This search looks for the biaxial strain in the (001) plane that gives Ge2SiN4 (P2_1/m) a strain normal to the plane of 0.532 %, with a tolerance of 0.100 %. All runs use LDA in CP2K 2026.2. Runs are available only at -1.5, -0.75, +0.75 and +1.5 %.

The run at +0.75 % comes first and gives −0.576 %.

It is known that a crystal that is stretched in a plane usually gets thinner across it. The value so far being too low, −0.75 % was chosen next and gave 0.520 %.

The value is close enough to the target, so no further run is needed. The search took two runs.